# Crystals of four elements: a search by net spin moment per atom

We look for a crystal with a net spin moment per atom of 0.241 μB, allowing 0.040 μB. There are 9 candidates, all crystals of four elements. The calculations use PBEsol in VASP 6.6.1, one candidate at a time. We already have the mean nearest-neighbour distance of each candidate from earlier calculations. They are listed below.

| candidate | structure | mean nearest-neighbour distance (Å) |
|---|---|---|
| Cr4FeNiS8 | F-43m | 2.2050 |
| ZrTiCrC | P-6m2 | 2.3221 |
| Na4CuPdF8 | P-1 | 2.0331 |
| Fe2Co2NiRu | I4mm | 2.4697 |
| MnCoPdPt5 | Pmm2 | 2.6729 |
| Ni2Ru2SiGe | P4mm | 2.3523 |
| BaHfTi2O6 | R32 | 2.0226 |
| MnGaNiPt | F-43m | 2.5769 |
| NbCrSi4N6 | P-3m1 | 1.9554 |

The rule for crystals of four elements is simple. A larger mean nearest-neighbour distance mostly comes with a larger net spin moment per atom. So mean nearest-neighbour distance guides the search. Start with Fe2Co2NiRu. The result is 1.214 μB. The value is too high. A smaller mean nearest-neighbour distance should help, so we try NbCrSi4N6 (1.9554 Å). It gives 0.268 μB. This crystal matches the target. The search ends.